# Finding the pressure that gives NbAu2 (P6/mmm) the wanted mean nearest-neighbour distance

Our goal here: a mean nearest-neighbour distance of 2.6915 Å for NbAu2 (P6/mmm), within 0.0020 Å, by choosing the right pressure. All runs are done with r2SCAN in the unnamed code. Runs can only be done at the following settings: 0, 4, 8 and 12 GPa.

We start at 0 GPa and get 2.7088 Å. We know that pressure usually brings the atoms closer together. With the current value too high, that points towards 8 GPa, and the run there gives 2.6755 Å. Fitting a straight line to the last two points gives about 4.2 GPa. The closest setting we can use is 4 GPa, with a result of 2.6914 Å. That is close enough to 2.6915 Å, and the search ends after three runs.